At which biaxial strain in the (001) plane does Cd3Hg2Te3Se2 (R3m) reach a density of 6.66 g/cm³, within 0.01 g/cm³? Stillinger-Weber calculations in LAMMPS 22 Jul 2025 answer this. The calculations can be run at -0.8, 0, +0.8 and +1.6 % and at no other setting.

Start at -0.8 %, which gives 6.84 g/cm³. The value is too high. Since stretching a crystal usually lowers its density, the next setting is 0 %, which gives 6.77 g/cm³. Drawing a straight line through the last two results gives roughly +1.26 %. The closest setting, +1.6 %, yields 6.64 g/cm³. The target lies between the results at 0 % and +1.6 %, so +0.8 % comes next and gives 6.70 g/cm³. Between neighbouring settings +0.8 % and +1.6 % the result passes 6.66 g/cm³ without coming within the tolerance. Best: +1.6 %, 6.64 g/cm³. Interpolated estimate: about +1.33 %.